The search covers 9 crystals that contain carbon. Target: a mean nearest-neighbour distance of 2.187 Å, within 0.030 Å. Each candidate is calculated in turn, with optB88-vdW in SIESTA.

Below, each candidate appears with its known mean atomic mass.

```
candidate   structure  mean atomic mass (u)
GePb4C3          P3m1                 117.2
SnCO4              C2                  32.5
Ta5CrC6          C2/m                  85.7
Si3GeC2          Imm2                  30.2
Zr3PC             R3c                  63.3
Si3C             Fmm2                  24.1
TaSi4Ge2C3        R3m                  47.5
H3Se2C4NO         P-1                  21.7
Nb2C            P-31m                  65.9
```

For crystals that contain carbon, mean atomic mass and mean nearest-neighbour distance tend to rise together. Earlier results show a higher mean atomic mass mostly paired with a larger mean nearest-neighbour distance. This steers the choice.

The search starts with H3Se2C4NO. The result is 1.352 Å. The value lies below the target. A candidate with a higher mean atomic mass is needed. Ta5CrC6, at 85.7 u, gives 2.200 Å. Ta5CrC6 gives 2.200 Å. This meets the target, after two runs.